This search aims to find the share of Cd replaced by Mg at which ZnCd2HgTe4 (I-4) attains a band gap of 0.50 eV, to within 0.04 eV, using PBE calculations in VASP. Because the runs could be performed only at 0, 25, 50, 75 and 100 %, the search for the wanted value is restricted to these settings.

Starting at 50 %, the calculation returns 0.67 eV. Since the value is too high and one point gives no direction, we try 0 % next, which yields 0.28 eV. The straight line through the two latest points crosses the target at about 28 %, and the nearest available setting, 25 %, yields 0.48 eV. With 0.48 eV at 25 %, the target of 0.50 eV is met, and the search ends after three runs.